The aim was to identify which of 13 oxygen vacancies had a defect formation energy of 4.56 eV within 0.10 eV. Candidates were calculated one after the other with PBEsol in the unnamed plane-wave code. The maximum shift of a host atom of each candidate, known from earlier calculations, is listed below.

```
candidate	crystal structure	defect	max. shift of a host atom (Å)
Sc2Ga2SiO8	C2/m	O vacancy (next to 3 Ga and 1 Sc), cell of 38 atoms	0.7
Mg2ZnCdO4	Pmm2	O vacancy (site 1 of 4), cell of 31 atoms	0.3
LaAlO3	R-3c	O vacancy, cell of 39 atoms	0.1
CdCu2SnO4	P312	O vacancy (4-fold site), cell of 23 atoms	0.5
SrW2O6	C2/m	O vacancy (site 1 of 2), cell of 26 atoms	0.2
In2Ag3BiO6	C2/m	O vacancy (site 2 of 2), cell of 35 atoms	0.6
AlGaO3	Cm	O vacancy (next to 3 Al), cell of 29 atoms	0.2
Al2H2SO3	–	O vacancy (site 3 of 3), sheet, cell of 31 atoms	1.0
Hf2GeSnO8	Immm	O vacancy (next to 2 Hf and 1 Sn), cell of 35 atoms	0.6
MgZnO2	Cm	O vacancy (site 3 of 8), cell of 31 atoms	0.2
ZrTi3O8	Pm	O vacancy (site 2 of 8), cell of 23 atoms	0.4
CaMn2Si4O12	C2	O vacancy (site 3 of 6), cell of 37 atoms	0.2
Ti3VO8	Cm	O vacancy (site 7 of 8), cell of 35 atoms	0.2
```

The selection relied on a trend observed earlier for oxygen vacancies: where the maximum shift of a host atom was larger, the defect formation energy was mostly lower.

First, 3.22 eV was obtained for the O vacancy in CdCu2SnO4. The value lay below the target, and the search moved to a smaller maximum shift of a host atom. The candidate the O vacancy in SrW2O6, with a maximum shift of a host atom of 0.2 Å, gave 5.52 eV. A linear estimate based on the last two results gave a maximum shift of a host atom of about 0.3 Å. The candidate the O vacancy in Mg2ZnCdO4, with 0.3 Å, was closest and resulted in 4.54 eV. The result met the target of 4.56 eV within the tolerance, and this crystal was taken as the one sought.